**Searching crystals with the half-Heusler structure for a target maximum zone-centre phonon frequency without LO shift**

Among 8 crystals with the half-Heusler structure, we seek one with a maximum zone-centre phonon frequency without LO shift of 223 cm⁻¹ within 4 cm⁻¹. The calculations use MACE-MPA-0 as implemented in MACE 0.3.16, one candidate at a time. The table gives the volume per atom of the candidates, taken from earlier calculations.

| candidate | volume per atom (Å³) |
|---|---|
| VCoSi | 13.65 |
| VPtSi | 16.15 |
| PdMoSi | 16.41 |
| PdGeAs | 18.89 |
| TaFeSb | 17.17 |
| HfNiSi | 15.98 |
| HfNiGe | 16.74 |
| ZrPtSi | 19.11 |

Among crystals with the half-Heusler structure, those with a larger volume per atom mostly have a lower maximum zone-centre phonon frequency without LO shift, according to earlier results. The search uses this trend.

1. The first candidate is VPtSi. Its maximum zone-centre phonon frequency without LO shift comes out as 264 cm⁻¹.
2. The value lies above the target, so we move to a larger volume per atom. HfNiGe has 16.74 Å³ and gives 221 cm⁻¹.

This crystal is therefore the one sought, and the search ends.